The pressure required for the lattice parameter c of H3SeC4 (P2_1/c) to reach 7.4635 Å, within a tolerance of 0.0300 Å, is located by a series of rVV10 runs in the unnamed plane-wave code. The accessible settings were limited to 0, 2, 3 and 4 GPa, and no intermediate values were considered.

At 0 GPa, a value of 7.8264 Å is obtained.

3 GPa was tried next, because the value so far was too high and pressure usually shortens the lattice parameters. It gave 7.3681 Å.

The target is estimated at roughly 2.4 GPa by a straight line through the last two points. The calculation is performed at the nearest available setting, 2 GPa, giving 7.4716 Å.

The tolerance is therefore satisfied, and the search was completed after three runs.